Among 10 crystals that contain vanadium, one is sought whose density equals 7.11 g/cm³, to within 0.10 g/cm³. Candidates are calculated one after another with PBE, using VASP 6.6.1.

The candidates and their known values of the mean atomic mass are presented in the following table.

<table>
<tr><th>candidate</th><th>mean atomic mass (u)</th></tr>
<tr><td>NbVMo2O10 (P4mm)</td><td>35.4</td></tr>
<tr><td>VPbSO2 (P4/mmm)</td><td>64.4</td></tr>
<tr><td>VO (I4/mmm)</td><td>33.5</td></tr>
<tr><td>TaVO5 (I4mm)</td><td>44.6</td></tr>
<tr><td>Ca2VInO6 (P2_1/c)</td><td>34.2</td></tr>
<tr><td>HfVS4 (Pc)</td><td>59.6</td></tr>
<tr><td>ZrVS8 (P422)</td><td>39.9</td></tr>
<tr><td>V2Cu2O7 (C2/m)</td><td>31.0</td></tr>
<tr><td>VO2 (P4_2/mnm)</td><td>27.6</td></tr>
<tr><td>V2FePd (P4/mmm)</td><td>66.0</td></tr>
</table>

Among crystals that contain vanadium, previous calculations indicate that a higher mean atomic mass generally accompanies a higher density. The search is directed accordingly. For HfVS4, the first candidate, the density is found to be 5.24 g/cm³. This result is too low, so a crystal with a higher mean atomic mass is taken next: V2FePd, whose mean atomic mass is 66.0 u. It gives 8.44 g/cm³. According to a straight line through the two most recent results, the target corresponds to a mean atomic mass of about 63.3 u. The candidate closest to this value is VPbSO2, with 64.4 u, and it produces 7.12 g/cm³. With this value the search is complete, as this crystal meets the requirement.